We ask at which share of F replaced by H the bulk modulus of CsF (rock salt) reaches 14 GPa, within 1 GPa, and answer this with PBEsol calculations in VASP. No settings other than 0, 25, 50, 75 and 100 % were considered in the runs.

Starting at 25 %, the result is 21 GPa. This is too high, and a single run does not show which way to go, so a second run is made at 0 %. It gives 26 GPa. The last two runs, joined by a straight line, point to roughly 60 %. At 50 %, the closest setting available, the value is 17 GPa. A straight line through the last two runs reaches the target at about 67 %. The nearest available setting is 75 %, which gives 13 GPa. The value falls within the tolerance, and the search stops here, having used four runs.